Finding the right biaxial strain in the (0001) plane for the minimum direct gap of SrSb2O6 (P-31m)

Our aim was to tune the biaxial strain in the (0001) plane until the minimum direct gap of SrSb2O6 (P-31m) came within 0.02 eV of 3.38 eV. All runs were done in VASP with PBE. Only the settings -3.6, -2.4, -1.2 and 0 % were possible for the runs.

The first run, at 0 %, gives 3.08 eV.

The value from the first run, at the extreme setting, was too low. With only one direction left to go, we moved on to -1.2 %. This run gave 3.26 eV.

A linear estimate based on the last two runs gives about -2.0 %. We ran -2.4 %, as close to that as possible, and obtained 3.39 eV.

That lies within the tolerance of the target, so no more runs are needed.